The aim here is to find the share of S replaced by Te at which CdS (zinc blende) has a maximum zone-centre vibration frequency of 293.7 cm⁻¹ to within 4.0 cm⁻¹. We address this with PET-OMAD-S+D3(BJ) in UPET. Runs are available at 0, 25, 50, 75 and 100 % and at no other settings.

At 50 %, the starting point, the result is 271.0 cm⁻¹. This is too low, and a single run does not tell us which way to go, so we made a second run at 25 %. It gives 282.2 cm⁻¹. Since the previous step had not gone far enough, we moved further in the same direction, to 0 %, which gives 292.8 cm⁻¹. This meets the target of 293.7 cm⁻¹ within the tolerance, which concludes the search.